**Screening crystals that contain silicon for a target value of density**

The task is to find one of 11 crystals that contain silicon whose density is 2.574 g/cm³, within 0.200 g/cm³. The density is obtained from calculations with MACE-MPA-0 in MACE 0.3.16, made for a single candidate at a time. What is known in advance is the mean atomic mass of each candidate, set out below.

```
candidate         structure  mean atomic mass (u)
AlSiP3                 Pnma                 29.60
Hf2SiC                 R-3m                 99.27
Si2Sn          antifluorite                 58.29
CoNi3Si3Ge             Imm2                 48.99
Si3C13                 P3m1                 15.02
Ca2Si2AsP2Br3            Cm                 51.29
Ba4SiGe3O12              P1                 49.36
NaGaSi2O6              C2/c                 24.49
SiO2                     Cc                 20.03
Co2PtRuSi8             P2/m                 53.22
LaCoSi               P4/nmm                 75.31
```

Earlier results for crystals that contain silicon show that those with a higher mean atomic mass mostly have a higher density as well, and this guides the choice among the candidates. A first calculation, for SiO2, gives 2.102 g/cm³. Since the result falls short of the target, we turn to a higher mean atomic mass and take AlSiP3, with 29.60 u, which gives 2.705 g/cm³. This is the crystal that was sought, and the search ends here.